# Selection of a crystal from crystals that contain phosphorus by its density

Target: a density of 2.97 g/cm³, within 0.20 g/cm³. Candidates: 8 crystals that contain phosphorus. Each is calculated in turn with PBEsol in VASP. For each candidate, the mean atomic mass is already known. It is given below.

```
candidate    structure  mean atomic mass (u)
InAu4P           F-43m                155.61
KMgP            P4/nmm                 31.46
HgPdP4              Pc                 71.82
Si3P4            I-43d                 29.74
Al4B4SbAsP6       Imm2                 33.36
MgZnP2C2          Pmm2                 29.28
Al4AsP2N            Pm                 32.35
RbBa2PCl2        P-6m2                 77.00
```

For crystals that contain phosphorus, earlier results link the mean atomic mass to the density. A higher mean atomic mass mostly means a higher density. Candidates are chosen accordingly. Si3P4 is calculated first. It gives 2.74 g/cm³. The result falls short. The search moves to a higher mean atomic mass. The candidate is Al4AsP2N, at 32.35 u. The result is 2.98 g/cm³. This is the crystal looked for. The search concludes.